The effective electron mass across crystals that contain magnesium and the search for a desired value

Among 10 crystals that contain magnesium, we seek one whose effective electron mass is 0.14 mₑ within 0.02 mₑ, calculating candidates one by one with SCAN in VASP. The table below lists the band gap of each candidate, taken from calculations carried out previously.

```
candidate,structure,band gap (eV)
MgCdGe2As4,I-4,0.58
LaYMgO4,I4mm,3.23
MgCd2Te3,Imm2,1.61
LaMgAlO4,I4mm,3.18
MgCl2,rutile,5.59
MgZrAl2O6,P4/mmm,2.34
Mg4HfSiO8,F-43m,5.18
NaMgCuTe2,P-4m2,1.43
Mg3SeS2,P-6m2,2.58
MgCd3O4,Amm2,0.66
```

For crystals that contain magnesium, previous results indicate that the effective electron mass tends to be larger when the band gap is larger. This tendency informs which candidate is tried.

1. Starting with Mg4HfSiO8, one obtains an effective electron mass of 0.39 mₑ.
2. Being too high, the result points towards a smaller band gap. The choice falls on LaMgAlO4 (3.18 eV), which gives 0.39 mₑ.
3. The value lies above the target, and NaMgCuTe2, whose band gap of 1.43 eV is smaller, is tried next. The result is 0.15 mₑ.

The result agrees with the target of 0.14 mₑ to within the tolerance, so this crystal is the one required.